At which biaxial strain in the (11-20) plane does the in-plane stress of GaInAsN (P3m1) reach −1.2 GPa, within 0.1 GPa? Calculations with MACE-MPA-0 in MACE answer this. At settings other than -1, -0.5, +0.5 and +1 %, no runs can be done.

At −0.5 %, the first run gives −0.6 GPa.

Next is −1 %, chosen because more stretching needs more tensile stress and the value so far is too high. It gives −1.2 GPa. The target of −1.2 GPa is met within the tolerance, and the search is complete after two runs.